I am searching for the share of Si replaced by Ge that brings the band gap of Si3N4 (P6_3/m) to 3.281 eV, within 0.100 eV. Each run is a PBEsol calculation in GPAW. I can only run the calculations at 0, 16.7, 50, 83.3 and 100 %.

First setting tried: 0 %. Result: 4.176 eV. My starting point was already at the end of the range, and the result there was too high. That leaves only one direction to go, so the next run was 16.7 %, which gave 4.013 eV. Right direction, not far enough. Next is 50 %, further on, which gives 3.284 eV. Close enough to 3.281 eV. Search done.

Here are all the runs described above, in the order I made them.

| share replaced (%) | band gap (eV) |
|---|---|
| 0 | 4.176 |
| 16.7 | 4.013 |
| 50 | 3.284 |